# Which of the crystals that contain boron has the wanted effective hole mass

Which of 10 crystals that contain boron has an effective hole mass of 0.427 mₑ, within 0.020 mₑ? The effective hole mass is calculated with r2SCAN in VASP, one candidate at a time.

For each candidate, the band gap comes from earlier calculations. They are listed below.

| candidate | structure | band gap (eV) |
|---|---|---|
| AlB2P3 | I-4m2 | 0.877 |
| B3PN2 | I-4m2 | 1.636 |
| Na3BN2 | P2_1/c | 2.255 |
| GaB3N4 | P-43m | 4.209 |
| AlB5N6 | R3 | 5.771 |
| LiSiBS4 | I-4 | 3.461 |
| InBN2 | P3m1 | 1.186 |
| AlB2PN2 | I-4m2 | 1.434 |
| GaB3P4 | Cm | 0.642 |
| GaBN2 | P-4m2 | 3.609 |

The choice of candidates draws on a trend seen in crystals that contain boron. There, a larger band gap mostly goes with a larger effective hole mass. The search opens with GaBN2. Its effective hole mass is 0.535 mₑ. The result is too high. The next pick is LiSiBS4, with a smaller band gap of 3.461 eV. It returns 0.609 mₑ. With LiSiBS4, the value went the wrong way. The band gap clearly does not tell the whole story. We continue. As the value was above the target, Na3BN2 was calculated next, having a smaller band gap, 2.255 eV. It gave 3.261 mₑ. The result for Na3BN2 moved away from the target, against the rule of thumb. So the band gap is not all that counts. The search goes on. Being too high, this points towards a smaller band gap. The candidate AlB2P3, with a band gap of 0.877 eV, gives 0.312 mₑ. By a linear estimate, the target sits at a band gap of about 0.931 eV. The best match left is InBN2, whose band gap is 1.186 eV. The calculation gives 0.424 mₑ. That makes this crystal the answer. It took five runs to find it.